### Screening crystals of four elements by effective hole mass

I look among 9 crystals of four elements for one with an effective hole mass of 2.933 mₑ within 0.100 mₑ, calculating each candidate in turn with PBEsol in VASP 6.6.1. For each candidate, the band gap is available from earlier calculations:

```
candidate,structure,band gap (eV)
SiGeSn2O8,R3m,2.37
YScGa2O6,P-3m1,2.66
Mg2ZnCd4Se7,R3m,0.85
K3NaTe2O8,P-3m1,2.47
ZnCd2Sn3O6,Cm,1.01
LiAgP2Se6,C2,0.58
Sc2AlBiO6,Cm,1.79
NaAg2IBr2,P3m1,1.24
ZnCdBi4Se8,C2,0.34
```

My choice was guided by earlier results for crystals of four elements. In these, a larger band gap mostly comes with a larger effective hole mass. For SiGeSn2O8, the first candidate, I get 2.811 mₑ. To bring the value up, I pick K3NaTe2O8, with a larger band gap (2.47 eV), and get 2.970 mₑ. It matches the target of 2.933 mₑ, so the search ends with this crystal.